The task is to identify, from 10 films with (110) faces, a crystal whose surface energy equals 0.874 J/m² within 0.030 J/m². I proceed candidate by candidate, calculating the surface energy with Stillinger-Weber in LAMMPS. Earlier calculations provide the mean nearest-neighbour distance of every candidate, and I collect them here.

| candidate | crystal structure | film | mean nearest-neighbour distance (Å) |
|---|---|---|---|
| GaN(110) | zinc blende | 11.0 Å | 1.954 |
| CdSe(110) | zinc blende | 10.9 Å | 2.620 |
| ZnS(110) | zinc blende | 9.5 Å | 2.340 |
| CdTe(110) | zinc blende | 14.0 Å | 2.817 |
| CdZnS2(110) | I-42d | 7.9 Å | 2.396 |
| CdS(110) | zinc blende | 18.5 Å | 2.526 |
| HgSe(110) | zinc blende | 10.9 Å | 2.634 |
| Cd2SeS(110) | I-42d | 8.4 Å | 2.552 |
| Cd3SeS2(110) | Cmc2_1 | 12.6 Å | 2.544 |
| ZnSe(110) | zinc blende | 11.9 Å | 2.455 |

Among films with (110) faces, a larger mean nearest-neighbour distance has mostly gone together with a lower surface energy in earlier results, and I let this guide my choice.

The search starts with CdSe(110). Its surface energy is 0.781 J/m².

Too low. The next choice is therefore Cd2SeS(110), with a smaller mean nearest-neighbour distance of 2.552 Å. Its result is 0.846 J/m².

With this, I have found the crystal sought. The search took two runs.